Here we search for the share of Te replaced by Se that gives GeSnSb2Te5 (Cm) a mean nearest-neighbour distance of 2.79 Å, within 0.01 Å. Each run is a calculation with PBE in VASP 6.6.1. The available settings are 0, 40, 60, 80 and 100 %, and runs can only be done at these values.

The calculation at 60 % comes first and gives 2.73 Å. Too low. To see which way the value moves, we need a second run, this time at 100 %. It gives 2.69 Å. The last step went the wrong way, so the next run is at 40 %, on the other side. It gives 2.80 Å. We have hit the target of 2.79 Å closely enough, so no more runs are needed. In total the search took three runs.